**Selecting a crystal with a target formation energy from crystals that contain zirconium**

To identify a crystal with a formation energy of -1.52 eV/atom (tolerance 0.10 eV/atom) among 11 crystals that contain zirconium, r2SCAN calculations were run in VASP for one candidate at a time. For each candidate, the mean nearest-neighbour distance was already available from earlier calculations and is listed here.

| candidate | structure | mean nearest-neighbour distance (Å) |
|---|---|---|
| Ba3Zr2HfO9 | Cmmm | 2.262 |
| ZrHf2TiN4 | I-4m2 | 2.224 |
| ZrHfS4 | P-4m2 | 2.526 |
| BaCaZr2O6 | Cmcm | 2.196 |
| ZrHf3Si4 | Cmc2_1 | 2.579 |
| ZrNb2CN2 | I4/mmm | 2.202 |
| Mg2ZrHfTi2O10 | Cm | 1.956 |
| ZrVCN | R3m | 2.162 |
| ZrNbO4 | R-3m | 2.161 |
| Sr2ZrTiO6 | Fm-3m | 2.146 |
| ZrHfTiSe6 | P3m1 | 2.635 |

Earlier results for crystals that contain zirconium showed that those with a larger mean nearest-neighbour distance mostly had a higher formation energy. This guided the choice of candidates.

The first candidate was Ba3Zr2HfO9, for which the formation energy came out as -3.69 eV/atom.

As the last result was too low, the search moved to a larger mean nearest-neighbour distance and took ZrHfTiSe6 (2.635 Å), giving -1.07 eV/atom.

A linear estimate from the two most recent results put the target near a mean nearest-neighbour distance of 2.571 Å. The closest remaining candidate was ZrHf3Si4, with 2.579 Å, which yielded -0.89 eV/atom.

The result of ZrHf3Si4 did not follow the expected trend and moved away from the target. This indicated that the mean nearest-neighbour distance did not account for everything, and the search proceeded. Since the value exceeded the target, the next candidate had a smaller mean nearest-neighbour distance. This was ZrHfS4 (2.526 Å), which gave -1.56 eV/atom.

This matched the target of -1.52 eV/atom within the tolerance, so this crystal was the one being looked for.